## Target maximum zone-centre phonon frequency without LO shift among crystals that contain phosphorus

Which of 13 crystals that contain phosphorus has a maximum zone-centre phonon frequency without LO shift of 696.6 cm⁻¹, within 20.0 cm⁻¹? The maximum zone-centre phonon frequency without LO shift is calculated with PET-OMAD-S in UPET 0.3.1, one candidate at a time. Known mean atomic mass of each candidate:

```
candidate     structure  mean atomic mass (u)
GaIn3P4           P-4m2                    67
BPS4                I-4                    28
InBP2              P3m1                    47
Al4As3P             R3m                    45
In3SbAsP           P3m1                    95
BiP                 R3m                   120
AlGa2As2P          Imm2                    58
CuPN2             I-42d                    31
Al4Sb3P           P-43m                    63
LiCdP      half-Heusler                    50
BP             wurtzite                    21
Al6SbAsP4          C222                    40
AlGa3P4           P-4m2                    45
```

Guide: for crystals that contain phosphorus, earlier results show a lower maximum zone-centre phonon frequency without LO shift mostly where the mean atomic mass is higher.

The first run, for Al4As3P, gives 430.4 cm⁻¹. Too low, hence BPS4, with mean atomic mass 28 u, which is lower. It gives 678.2 cm⁻¹. This crystal is therefore the answer, found after two runs.